## ZnS (zinc blende): adjusting pressure to reach a wanted static permittivity

At what pressure does the static permittivity of ZnS (zinc blende) come to 9.20, within 0.06? Calculations with PBE in VASP will settle this. It is worth stating the constraint explicitly: the only settings available for runs are 0, 1.5, 3 and 6 GPa.

The first calculation is done at 6 GPa. It gives 8.49. The first run used a setting at one end of the available range, and its value came out too low. Only settings on one side remain, so the next run uses 3 GPa. It gives 8.84. If we draw a straight line through the last two points, it meets the target near -0.1 GPa. We take 0 GPa, the closest setting we have, and obtain 9.37. From a linear estimate based on the last two runs, the target should lie near 1.0 GPa. The run at 1.5 GPa, as close as the settings allow, gives 9.07. So the search stops short. The results for 0 GPa and 1.5 GPa, which are adjacent settings, bracket the target of 9.20, but neither is close enough. Of the two, 1.5 GPa comes nearer, at 9.07. Drawing a straight line between them, the target would be reached at about 0.9 GPa.

The table below lists every run described above, in the order in which they were made.

```
pressure (GPa)  static relative permittivity
6                                       8.49
3                                       8.84
0                                       9.37
1.5                                     9.07
```